# Finding the thickness of a film with (0001) faces that gives K3Sb (P6_3/mmc) a chosen minimum direct gap

At what thickness of a film with (0001) faces does the minimum direct gap of K3Sb (P6_3/mmc) come to 0.56 eV, within 0.01 eV? To answer this, we carried out PBEsol calculations with GPAW. Runs could be performed only at 5.3, 10.7, 16 and 21.4 Å.

A first run at 10.7 Å gives 0.60 eV. The result is too high, but with only one point the direction of change is unknown. A second run at 16 Å gives 0.56 eV. The result falls within the tolerance, which completes the search after two runs.